Goal: a Debye temperature of 228.2 K, to within 3.0 K. The candidates are 13 crystals that contain selenium. PBE calculations in the unnamed code are run for one at a time. From earlier calculations, we already have the volume per atom for each candidate:

```json
[
  {"candidate": "Cu3Se2S (Cmcm)", "volume per atom (Å³)": 19.024},
  {"candidate": "ZnCd3SeS3 (Amm2)", "volume per atom (Å³)": 25.352},
  {"candidate": "InCuSe2 (I-42d)", "volume per atom (Å³)": 25.424},
  {"candidate": "Zn3Hg3TeSe3S2 (P31m)", "volume per atom (Å³)": 26.626},
  {"candidate": "MgZnSe2 (P3m1)", "volume per atom (Å³)": 25.262},
  {"candidate": "Cd6Te3Se2S (Cm)", "volume per atom (Å³)": 32.164},
  {"candidate": "CdAg2GeSe4 (I-42m)", "volume per atom (Å³)": 27.289},
  {"candidate": "Zn4Cd3HgSe8 (R3m)", "volume per atom (Å³)": 26.655},
  {"candidate": "Zn3Cd2Te3Se2 (R3m)", "volume per atom (Å³)": 29.639},
  {"candidate": "BaSe (rock salt)", "volume per atom (Å³)": 36.882},
  {"candidate": "Ge4SeS7 (R3m)", "volume per atom (Å³)": 20.652},
  {"candidate": "HfPtSe2S2 (Imm2)", "volume per atom (Å³)": 23.102},
  {"candidate": "Zn3Cd3TeSe3S2 (P31m)", "volume per atom (Å³)": 26.269}
]
```

The choice is guided by earlier results. In crystals that contain selenium, a larger volume per atom mostly comes with a lower Debye temperature.

The first candidate is MgZnSe2. Its Debye temperature comes out at 248.9 K.

That is too high. So a crystal with a larger volume per atom comes next: CdAg2GeSe4, whose volume per atom is 27.289 Å³. It gives 182.0 K.

Next comes a linear estimate: a volume per atom of about 25.889 Å³. That points to Zn3Cd3TeSe3S2, whose volume per atom is 26.269 Å³. It gives 220.0 K.

The value is below the target. Next is ZnCd3SeS3, with a smaller volume per atom of 25.352 Å³. It gives 229.9 K.

It meets the tolerance. This crystal is the answer, found after four runs.